Which of 15 crystals that contain silicon reaches a mean nearest-neighbour distance of 2.641 Å, within 0.040 Å? To answer this, the mean nearest-neighbour distance is calculated with SevenNet-l3i5 in SevenNet 0.13.0, one candidate after another. The table below lists the candidates together with their mean atomic mass, which is already known.

| candidate | mean atomic mass (u) |
|---|---|
| Ru4Si3Ge (Pm) | 70.15 |
| Si3SnO8 (C2) | 27.58 |
| Si2GeSnO8 (Imm2) | 31.29 |
| Mg2SiSnO6 (Cc) | 29.14 |
| Ti3SiO8 (C2) | 24.97 |
| Ti2NiPtSi2 (P2_1/m) | 67.61 |
| SnSiO4 (I4_1md) | 35.13 |
| TiSi3O8 (C222) | 21.68 |
| CeAu4Si2 (Cmmm) | 140.60 |
| Mn2ZnNi4Si (R-3m) | 54.76 |
| ZrSiGeO6 (P2) | 31.99 |
| ScZr3Hf4Si4Ge4 (Cm) | 89.72 |
| ZrHf2TaSi8 (C222) | 71.15 |
| MgSiN2 (I-42d) | 20.10 |
| VMo2Si6 (Fmmm) | 45.71 |

Earlier results for crystals that contain silicon show that those with a higher mean atomic mass mostly have a larger mean nearest-neighbour distance, and this trend guides the choice of candidates.

1. For the first candidate, Ti2NiPtSi2, the result is 2.421 Å.
2. Because the value is below the target, ScZr3Hf4Si4Ge4 is tried next, since its mean atomic mass of 89.72 u is higher. It returns 2.646 Å.

This crystal is therefore the one that was sought, and the search ends here.